## Choice of biaxial strain in the (010) plane for a target volume per atom in Ga3As2P (Cc)

The question is which biaxial strain in the (010) plane gives Ga3As2P (Cc) a volume per atom of 21.54 Å³, allowing a deviation of 0.04 Å³. I answer it with GPAW, at the LDA level. Calculations can be done at 0, +0.75, +1.5 and +2.25 % and at no other settings.

The first run, at +1.5 %, gives 21.99 Å³. With the value too high at this point, I use the fact that stretching a crystal usually gives it more volume. Accordingly I run 0 % next, which gives 21.53 Å³. This meets the target of 21.54 Å³ within the tolerance, so no further run is needed. If I interpolate between the runs, exactly 21.54 Å³ falls at roughly +0.033 %.